This section searches 16 crystals of the Cu3Au type that contain platinum for an elastic constant C12 of 228.2 GPa, within 3.0 GPa. Each candidate is calculated in turn with PBEsol in VASP.

The formation energy of each candidate is known from earlier calculations. The table lists these values.

| candidate | formation energy (eV/atom) |
|---|---|
| PtRu3 | 0.06 |
| ThPt3 | −1.06 |
| Pt3Pb | −0.08 |
| Pt3Ru | 0.06 |
| FePt3 | −0.18 |
| PtIr3 | 0.09 |
| GaPt3 | −0.45 |
| TaPt3 | −0.55 |
| ZrPt3 | −1.06 |
| ScPt3 | −1.06 |
| Ni3Pt | −0.07 |
| NbPt3 | −0.54 |
| InPt3 | −0.37 |
| Co3Pt | −0.04 |
| TiPt3 | −0.88 |
| NiPt3 | −0.06 |

The choice of candidates is guided by earlier results. For crystals of the Cu3Au type that contain platinum, those with a higher formation energy mostly have a higher elastic constant C12. Pt3Pb is calculated first. It gives 180.6 GPa. The target is higher than this. A higher formation energy is needed. PtIr3, with 0.09 eV/atom, yields 263.3 GPa. The target is lower than this. A lower formation energy is needed. Ni3Pt, with −0.07 eV/atom, yields 194.3 GPa. This is below the target. The next crystal is PtRu3, whose formation energy of 0.06 eV/atom is higher. It gives 231.0 GPa. This value is close enough to the target. No further crystal is checked.